## Screening crystals of three elements for a given longitudinal speed of sound

Which of 8 crystals of three elements has a longitudinal speed of sound of 6.16 km/s, within 0.10 km/s? The longitudinal speed of sound is calculated with PBEsol in the unnamed code, one candidate at a time. Earlier calculations give the mean nearest-neighbour distance of each candidate:

```
candidate          mean nearest-neighbour distance (Å)
Cr2Pd3Pt5 (Pm)                                  2.6998
Ti4BN3 (Pm-3m)                                  2.1295
Nb2SbC (P6_3/mmc)                               2.3794
CaBeO4 (P2_1/c)                                 1.6626
Co2IrSn3 (Cmmm)                                 2.6194
VPdPt (Pmmm)                                    2.6651
Al5Sb2As3 (Imm2)                                2.4959
LaAgSb2 (P4/nmm)                                3.0042
```

The search is guided by earlier results for crystals of three elements, in which a larger mean nearest-neighbour distance mostly came with a lower longitudinal speed of sound.

First, Cr2Pd3Pt5 is calculated. Result: 4.31 km/s.

Below target, so the next candidate is Nb2SbC, with a smaller mean nearest-neighbour distance of 2.3794 Å. It gives 5.90 km/s.

The value is too low. The candidate Ti4BN3 has a smaller mean nearest-neighbour distance, 2.1295 Å, and its result is 9.96 km/s.

After three runs, the search stops without a result. The target was 6.16 km/s. The results and the search rule place the mean nearest-neighbour distance of the wanted crystal between 2.1295 Å and 2.3794 Å, and none of the remaining candidates has a mean nearest-neighbour distance in this interval. The nearest value came from Nb2SbC, at 5.90 km/s.